For Al2SnO5 (P-1), we ask which biaxial strain in the (001) plane gives a minimum direct gap of 2.344 eV, with a tolerance of 0.010 eV, and answer it with PBE runs in CP2K. Runs can be performed at -1.6, -0.8, 0, +0.8 and +1.6 %, but not at any intermediate setting.

A first run at 0 % gives 2.449 eV. That is above the target. A second run, at +1.6 %, gives 2.342 eV and shows the direction. This is within the tolerance, so the search ends here after two runs. Interpolated between the runs, 2.344 eV is reached at roughly +1.570 %.